**A search among crystals that contain cadmium for a given effective electron mass**

Which of 12 crystals that contain cadmium reaches an effective electron mass of 2.13 mₑ, within 0.03 mₑ? Each candidate is calculated in turn with PBEsol in VASP. The following table gives, for each candidate, the minimum direct gap obtained in earlier calculations.

| candidate | structure | minimum direct gap (eV) |
|---|---|---|
| Mg2Cd2HgSe5 | R3m | 0.396 |
| SrCdAsF | P4/nmm | 0.938 |
| Zn4Cd3SnO8 | Cm | 1.216 |
| MgCd4Te2Se3 | R3m | 0.309 |
| CdSi2SnO7 | C2 | 2.964 |
| AlCdPS | R3m | 1.787 |
| CdPb4Te4S | R3m | 0.566 |
| Cs2CdTe2O6 | R-3m | 3.662 |
| Y3AlCdS7 | P6_3 | 2.139 |
| Cd4Se3S | Cm | 0.607 |
| BeCd2SeS2 | Imm2 | 1.538 |
| MgCd4Te3Se2 | Imm2 | 0.772 |

The choice is guided by earlier results for crystals that contain cadmium, in which the effective electron mass is mostly larger where the minimum direct gap is larger.

The first candidate is Y3AlCdS7, with an effective electron mass of 0.55 mₑ.

This result is too low, so a crystal with a larger minimum direct gap is taken next: Cs2CdTe2O6, with a minimum direct gap of 3.662 eV. It gives 2.12 mₑ.

With this value inside the tolerance, the search is complete after two runs.